Target: a substitution energy of 0.63 eV, within 0.04 eV, among 10 gallium-doped crystals. Candidates are computed one by one using PET-OMAD-S in UPET.

The change in volume per atom of each candidate is known from earlier calculations and listed below.

```
candidate  crystal structure                      defect  change in volume (%)
InP              zinc blende  Ga-doped, cell of 32 atoms                 -1.47
In                       fcc  Ga-doped, cell of 27 atoms                 -1.05
MoSi2                 I4/mmm  Ga-doped, cell of 27 atoms                  0.64
Si6GeC5                 Pmm2  Ga-doped, cell of 48 atoms                  0.64
ZnO              zinc blende  Ga-doped, cell of 32 atoms                  0.58
MnAl12                  Im-3  Ga-doped, cell of 26 atoms                 -0.08
Si2Ge3Sn                P3m1  Ga-doped, cell of 24 atoms                  0.30
InCuTe2                I-42d  Ga-doped, cell of 32 atoms                 -1.22
Si7Ge                   Pmm2  Ga-doped, cell of 32 atoms                  0.16
Al3S4                  Fd-3m  Ga-doped, cell of 28 atoms                  1.10
```

For gallium-doped crystals, earlier results mostly pair a larger change in volume per atom with a higher substitution energy, and this guides the search.

The search begins with Ga-doped InP, at -0.28 eV. Below the target, hence Ga-doped ZnO next, whose change in volume per atom of 0.58 % is larger. Result: -0.46 eV. With Ga-doped ZnO, the value went the wrong way, which shows that the change in volume per atom is not the only factor. We go on. Since the value is too low, we pick Ga-doped Al3S4 with its larger change in volume per atom (1.10 %) and obtain 0.63 eV. The target, 0.63 eV, is met within tolerance, so the search ends with this crystal after three runs.